We determine the biaxial strain in the (001) plane at which the band gap of GeO2 (rutile) reaches 2.941 eV to within 0.009 eV, using G0W0@PBEsol calculations in VASP. All structures had been optimised with PBE before the present calculations. The settings considered here are limited to 0, +0.75, +1.5 and +2.25 %.

The first calculation, at 0 %, gives 3.093 eV.
With the extreme setting yielding an excessive value in the first run, the remaining candidates all lie on a single side. The subsequent calculation at +0.75 % returns 3.012 eV.
The last two runs, joined by a straight line, indicate a setting of about +1.41 %. The nearest available choice is +1.5 %, returning 2.941 eV.
As this matches 2.941 eV within the tolerance, the procedure is complete after three runs.